Goal: find the shear strain between [110] and [001] that brings the mean nearest-neighbour distance of PdPt3 (Cu3Au type) to 2.7724 Å, give or take 0.0020 Å. Method: MACE-MPA-0, code: MACE 0.3.16. Only 0, +1.2, +2.4 and +3.6 % are available as settings for a run.

Starting point: 0 %, which gives 2.8009 Å. The first run sat at one end of the available range and came out too high, so only settings on one side remain. The next run uses +1.2 % and gives 2.7891 Å. Fitting a straight line to the last two runs gives an estimate of about +2.9 %. We take +2.4 %, as close as we can get, and obtain 2.7772 Å. The value moved toward the target but did not reach it, so we push on to +3.6 %. The result is 2.7654 Å. We stop here with no setting that works. The results for +2.4 % and +3.6 % lie on either side of 2.7724 Å, and these two settings are next to each other, so there is nothing in between to try. Neither is within the tolerance. The closest is +2.4 %, giving 2.7772 Å, and a straight line between the two results crosses the target at about +2.9 %.